Target: an in-plane stress of 3.53 GPa for TiMoTe4 (P2_1/m), within 0.30 GPa. The setting varied is biaxial strain in the (001) plane, and each run is carried out with PBE+D3(BJ) in GPAW. No intermediate settings are available, as runs are limited to -3, -1.5, +1.5 and +3 %.

The first run, at +1.5 %, gives 1.76 GPa.
At this point the result is too low. It is known that more stretching needs more tensile stress, so the search moves to +3 %, obtaining 3.43 GPa.
With this value inside the tolerance, the workflow finishes.